Locating a prescribed band gap among crystals that contain indium

The task is to identify, among 16 crystals that contain indium, one with a band gap of 2.615 eV within 0.100 eV. Calculations with HSE06 in VASP are carried out for one candidate at a time. The geometries were not relaxed in the present calculations. They had been relaxed earlier with PBE.

Each candidate's mean atomic mass, known beforehand, is given in the following table.

```
candidate,mean atomic mass (u)
VIn2CS (P-6m2),64.93
In8Te6SeS (Cmm2),112.20
In2SbP (P3m1),95.59
Ga2In2SbAs3 (R3m),89.45
Ga2In2As3P (R3m),78.10
GaIn3P4 (P-43m),67.26
AlGa3In4N8 (Pm),50.47
Al3InP4 (Amm2),39.96
Cs2InAgBr6 (Fm-3m),96.79
Sc3GaIn2N6 (R3),43.19
AlGaIn2O6 (R3),42.23
ScGa2InO6 (Cm),39.52
Al2InP2N (I-4m2),40.79
YScInN3 (P3m1),48.45
AlGa2In3As3P3 (P31m),69.05
In2PN (P3m1),68.66
```

Among crystals that contain indium, earlier results indicate that a higher mean atomic mass mostly goes with a smaller band gap. The selection of candidates is guided accordingly.

1. The first candidate is GaIn3P4, whose band gap comes out as 1.468 eV.
2. The last result is too low, so a crystal with a lower mean atomic mass was taken next: Sc3GaIn2N6, with a mean atomic mass of 43.19 u. It gave 2.599 eV.

This crystal is therefore the one sought, and the search is concluded after two runs.